### Adjusting the strain along [0001] under uniaxial stress to reach a wanted volume per atom in Mg2Ni3P (R-3m)

Problem: at which strain along [0001] under uniaxial stress does the volume per atom of Mg2Ni3P (R-3m) reach 13.028 Å³, within 0.005 Å³? We answer this with calculations using PBE in VASP. The allowed settings are 0, +0.5, +1 and +1.5 %, and no others.

At 0 %, the calculation gives 12.994 Å³.

The value so far is too low. We know that stretching a crystal usually gives it more volume. This tells us which side to search. The next setting is +0.5 %, and it gives 13.025 Å³.

That is close enough to 13.028 Å³. No further run is needed.